Among 13 crystals that contain oxygen, we look for one with a minimum direct gap of 4.62 eV within 0.10 eV. PBE+D3 calculations in ABINIT handle one candidate after the other. We take the crystal structures from relaxations carried out with PBEsol.

The following table gives the known mean atomic mass for all candidates.

| candidate | structure | mean atomic mass (u) |
|---|---|---|
| AlGaO3 | R3m | 28.94 |
| GeO2 | Ima2 | 34.88 |
| Mg5CdO6 | C2/m | 27.49 |
| SiO2 | Ima2 | 20.03 |
| GeO2 | P3_221 | 34.88 |
| KLi3GeO4 | P-1 | 21.84 |
| K2Al2Sb2O7 | P-3m1 | 37.51 |
| SiO2 | P3_221 | 20.03 |
| LiIO3 | P6_3 | 36.37 |
| ZnSnO3 | C2/m | 46.42 |
| CO2 | Ima2 | 14.67 |
| LiH2BrO | Cmcm | 20.97 |
| LiH2IO | Cmcm | 30.37 |

Among crystals that contain oxygen, a higher mean atomic mass mostly goes with a smaller minimum direct gap, according to earlier results. The search uses this to pick candidates. ZnSnO3 comes first and gives a minimum direct gap of 0.91 eV. That is too low, so the next candidate has a lower mean atomic mass: Mg5CdO6, at 27.49 u. It gives 3.00 eV. The result falls short of the target. We pick SiO2 (Ima2), with a lower mean atomic mass of 20.03 u, and obtain 5.94 eV. From a straight line through the last two points, the target lies at a mean atomic mass near 23.38 u. The nearest remaining crystal, KLi3GeO4 at 21.84 u, returns 3.71 eV. Since the value is too low, we move to a lower mean atomic mass and calculate LiH2BrO (20.97 u), which yields 4.68 eV. This is the crystal the search looks for, so the search stops.